## Finding the pressure that gives Rb2Se (antifluorite) a chosen transverse speed of sound

At which pressure does the transverse speed of sound of Rb2Se (antifluorite) reach 1.44 km/s? We allow a tolerance of 0.01 km/s and find the answer with PBEsol calculations in Quantum ESPRESSO. Only the following settings are open to us for calculations: 0, 0.5, 1 and 2 GPa. Any answer must come from one of these.

The search starts at 0 GPa, where the result is 1.46 km/s. With 1 GPa, the next run gives 1.42 km/s. We chose this setting because the first run, made at one end of the range, gave a value that was too high, which leaves only the settings on one side. If we draw a straight line through the last two results, it meets the target at roughly 0.50 GPa. We take the closest available setting, 0.5 GPa, and get 1.44 km/s. This is within the tolerance, so we stop. In total the search needed three runs.